# A search over crystals of space group P6_3/mmc for a chosen basal-plane lattice thermal conductivity at 300 K

Which of 10 crystals of space group P6_3/mmc has a basal-plane lattice thermal conductivity at 300 K of 44.2 W/(m K), give or take 4.0 W/(m K)? To answer this, we calculate the basal-plane lattice thermal conductivity at 300 K of one candidate after another, using PET-OMAD-S in UPET.

The following table shows the known mean atomic mass of all candidates.

| candidate | mean atomic mass (u) |
|---|---|
| GaAgO2 | 52 |
| AlCuO2 | 31 |
| Sn | 119 |
| YCuO2 | 46 |
| ScAgO2 | 46 |
| Ga2O3 | 37 |
| Si | 28 |
| YAgO2 | 57 |
| AlAgO2 | 42 |
| C | 12 |

Earlier results for crystals of space group P6_3/mmc show that those with a higher mean atomic mass mostly have a lower basal-plane lattice thermal conductivity at 300 K, and we use this to guide the choice of candidates.

We begin the search with GaAgO2, obtaining a basal-plane lattice thermal conductivity at 300 K of 19.1 W/(m K).

Because the value is below the target, we look for a lower mean atomic mass and take YCuO2 (46 u). Its result is 15.9 W/(m K).

The rule of thumb fails for YCuO2, whose result lies further from the target than before. The mean atomic mass alone does not settle the matter, and we carry on. Since we are below the target, the next candidate should have a lower mean atomic mass. We choose Ga2O3, whose mean atomic mass is 37 u, and get 6.0 W/(m K).

Against our expectation, the result for Ga2O3 moved away from the target, a reminder that the mean atomic mass is only a rough guide. The search continues. Because the value is below the target, we look for a lower mean atomic mass and take AlCuO2 (31 u). Its result is 46.3 W/(m K).

The search among the crystals is complete, since this one meets the target of 44.2 W/(m K).